## Screening crystals of space group Cm that contain sulfur for a given bulk modulus

We searched 10 crystals of space group Cm that contain sulfur for one with a bulk modulus of 63.06 GPa, to within 0.90 GPa. Candidates were calculated one after the other with PET-OMAD-S in UPET.

Earlier calculations give the mean nearest-neighbour distance of every candidate. These values are collected in the table below.

```
candidate     mean nearest-neighbour distance (Å)
Zn2Cd2HgSeS4                                2.415
Nb2SbPS2                                    2.484
Cd6Te2Se3S                                  2.618
Mg2Zn2Te3S                                  2.530
ZnCd2Hg2S5                                  2.447
Ge2SnS3                                     2.542
Cd2TeS                                      2.605
Sn5Pb5Te4S6                                 2.882
KNa3Ag8S6                                   2.591
CdHg2S3                                     2.532
```

In earlier results for crystals of space group Cm that contain sulfur, the mean nearest-neighbour distance and the bulk modulus mostly move in opposite directions, so that a larger mean nearest-neighbour distance goes with a lower bulk modulus. We use this to pick candidates.

We started with Mg2Zn2Te3S, which gives 45.15 GPa. The result falls short of the target, which points to a crystal with a smaller mean nearest-neighbour distance. For Zn2Cd2HgSeS4, with 2.415 Å, the value is 62.92 GPa. That matches the target of 63.06 GPa, so this is the crystal sought, found after two runs.